Target: a density of 5.72 g/cm³ for GaInTeSe (Ima2), within 0.01 g/cm³. I vary the biaxial strain in the (001) plane and calculate with r2SCAN, using VASP 6.6.1. I have no settings other than -3.6, -2.4, -1.2 and 0 % to work with.

Starting point 0 %. Result: 5.58 g/cm³.
The value so far is too low. Since stretching a crystal usually lowers its density, I moved to -2.4 %, which gave 5.69 g/cm³.
From a straight line through the last two runs: about -3.1 %. Next run at -3.6 %, the closest I can use. Result: 5.72 g/cm³.
That is within the tolerance, so I stop here.

The runs described above, in the order they were made:

| strain (%) | density (g/cm³) |
|---|---|
| 0 | 5.58 |
| -2.4 | 5.69 |
| -3.6 | 5.72 |